## Finding the pressure that gives Ti (P6/mmm) a chosen mean nearest-neighbour distance

The pressure is varied until the mean nearest-neighbour distance of Ti (P6/mmm) comes to 2.680 Å, within 0.006 Å. The runs use CHGNet 0.3.0 in the chgnet package. The search is limited to the settings 0, 3, 6 and 12 GPa, since runs are possible there and nowhere else.

The search starts at 0 GPa. The result is 2.718 Å.

The current result is too high, and pressure usually brings the atoms closer together. The search therefore continues with 6 GPa, which gives 2.646 Å.

By a linear estimate from the last two runs, the target lies at about 3.2 GPa. The next run uses the nearest setting, 3 GPa, and gives 2.680 Å.

This is within the tolerance. The search is complete.

The table below lists every run described above, in the order in which it was made.

```json
[
  {"pressure (GPa)": 0, "mean nearest-neighbour distance (Å)": 2.718},
  {"pressure (GPa)": 6, "mean nearest-neighbour distance (Å)": 2.646},
  {"pressure (GPa)": 3, "mean nearest-neighbour distance (Å)": 2.680}
]
```